**Search over biaxial strain in the (100) plane for a wanted strain normal to the plane of Co2CuRu (Cm)**

Runs with SevenNet-0 in SevenNet were made to find the biaxial strain in the (100) plane at which Co2CuRu (Cm) had a strain normal to the plane of 3.2 %, within 0.3 %. Runs were possible only at the following settings: -3, -1.5, +1.5 and +3 %.

Starting at +3 %, the calculated value was −3.0 %. The current value was too low, and a crystal that is stretched in a plane usually gets thinner across it. Accordingly, +1.5 % was chosen as the next setting. Its run gave −1.6 %. A linear estimate from the last two runs put the target at about −3.6 %, so the next run was made at the nearest available setting, −3 %. It gave 3.2 %. With the result within the tolerance around the target of 3.2 %, the search was complete after three runs.

The complete set of runs, in the order they were submitted, is given in the table that follows.

```
strain (%)  normal strain (%)
3                        −3.0
1.5                      −1.6
−3                        3.2
```